# Finding the number of layers that gives GaS (R-3m) a chosen minimum direct gap

Our task is to find the number of layers at which GaS (R-3m) has a minimum direct gap of 2.54 eV, within 0.04 eV. Calculations with PBE+D3(BJ), run in GPAW, will answer it. The choice is restricted to 1, 2, 3 and 4 layers, since these are the only settings at which a run can be made.

We begin at 3 layers and obtain 1.80 eV. We are below the target, and one run cannot show the way. A second run, at 2 layers, gives 2.02 eV. The result has moved towards the target without reaching it, so we go further, to 1 layer, and find 2.54 eV. The search is finished, since this value is close enough to 2.54 eV. It took three runs.

The following table summarizes each run described so far, keeping the order in which they were made.

| layers | minimum direct gap (eV) |
|---|---|
| 3 | 1.80 |
| 2 | 2.02 |
| 1 | 2.54 |